## Status of the search among crystals of space group P4/mmm that contain oxygen for a wanted band gap

The task is to find, among 10 crystals of space group P4/mmm that contain oxygen, a crystal whose band gap is 3.086 eV to within 0.100 eV. Each candidate is calculated separately using SIESTA 5.4.2 with vdW-DF2. For the structures I used geometries previously relaxed with r2SCAN.

The following table lists the known mean atomic mass for each candidate.

| candidate | mean atomic mass (u) |
|---|---|
| Ba3ZrHf2O9 | 66.9 |
| Ba2SnPbO6 | 69.7 |
| TaPb2BiO6 | 90.0 |
| La2ScAlO6 | 44.6 |
| Sr2TaBiO6 | 66.1 |
| Ca2TaBiO6 | 56.6 |
| Ba2TaBiO6 | 76.1 |
| Ba2ZrSnO6 | 58.1 |
| Ba2TiSnO6 | 53.7 |
| Ba3ZrSn2O9 | 59.0 |

Among crystals of space group P4/mmm that contain oxygen, earlier results show that a higher mean atomic mass mostly goes with a smaller band gap. I let this guide which candidate to try.

The first candidate is Ba2TiSnO6, with a band gap of 1.821 eV.

Since the result is too low, I moved to La2ScAlO6, whose mean atomic mass is lower at 44.6 u. The result is 3.115 eV.

I therefore ended the search here, since this is the crystal I set out to find.